We look for the share of C replaced by N that brings the density of TiC (rock salt) to 5.27 g/cm³, with a tolerance of 0.03 g/cm³. Each run uses LDA in Quantum ESPRESSO. For this task, you pick your runs from 0, 25, 50, 75 and 100 % and from nothing else.

A first calculation at 100 % gives 5.65 g/cm³. The first value is too high, and the setting behind it already lies at the edge of the range. The remaining candidates all lie on one side, and 50 % comes next. It yields 5.40 g/cm³. Drawing a straight line through the last two results puts the target near 24 %. The run at 25 %, the nearest setting, gives 5.27 g/cm³. This lies within the tolerance, so the search stops.